Setting the biaxial strain in its plane for a given mean nearest-neighbour distance of ZrPtSe2S2 (single layer)

Sought is the biaxial strain in its plane at which ZrPtSe2S2 (single layer) has a mean nearest-neighbour distance of 2.4540 Å (within 0.0004 Å). Calculations with PBEsol in Quantum ESPRESSO 7.5 are used for this. Only the settings 0, +0.8, +1.6 and +3.2 % can be used for the runs.

A starting run at 0 % yields 2.4532 Å. Because stretching a crystal usually moves its atoms apart, a value that is too low indicates on which side the next setting should lie. The setting +1.6 % was taken and yielded 2.4577 Å.

Between 0 % and +1.6 % the target is crossed, so +0.8 % is calculated next, with 2.4554 Å as the result. Since no setting lies between 0 % and +0.8 %, and neither of their results is within the tolerance of the target, the search stops here. The target of 2.4540 Å is bracketed by the two results. The closest result is 2.4532 Å, at 0 %, and a straight-line estimate gives about +0.29 % for 2.4540 Å.